The aim here is to identify, among 9 crystals of three elements, a crystal whose minimum direct gap equals 10.17 eV within 0.20 eV. Candidates are calculated one after another with GLLB-SC in GPAW 26.7.0. The crystal structures had been relaxed beforehand with r2SCAN.

The table below gives the mean atomic mass of every candidate, which is known in advance.

| candidate | structure | mean atomic mass (u) |
|---|---|---|
| ScAl3N4 | P3m1 | 22.74 |
| B2SbP | R3m | 43.59 |
| AlPO4 | C222_1 | 20.33 |
| ScTaO4 | I-4m2 | 48.32 |
| Pb2SeS | Pmn2_1 | 131.36 |
| PbBrCl | Cmmm | 107.52 |
| CdHgS2 | Pmn2_1 | 94.28 |
| Ga2TeSe2 | P1 | 85.00 |
| LiNbO3 | R3c | 29.57 |

In earlier results for crystals of three elements, the mean atomic mass and the minimum direct gap mostly move in opposite directions, those with a higher mean atomic mass having a smaller minimum direct gap. This serves as a guide to the choice.

The search begins with ScAl3N4, whose minimum direct gap is calculated to be 5.31 eV.

To raise the result, the search moves to a lower mean atomic mass, selecting AlPO4 (20.33 u). The value obtained is 10.04 eV.

This crystal thus satisfies the criterion, and the search ends here.